The share of P replaced by C at which MoP (WC type) attains a chosen Young's modulus

For MoP (WC type), we searched for the share of P replaced by C that brings the Young's modulus to 633 GPa, allowing a deviation of 10 GPa, using PBEsol as implemented in VASP. Runs are available at 0, 33.3, 66.7 and 100 % and at no other settings.

A first run at 0 % returns 361 GPa. Because the first run was already at a limit of the range and came out too low, the remaining choices all fall on one side. 66.7 % was next in line and produced 464 GPa. The direction was right, but the step was too small. A run at 100 % gives 631 GPa. This is within the tolerance of the target value, so the search ends here after three runs.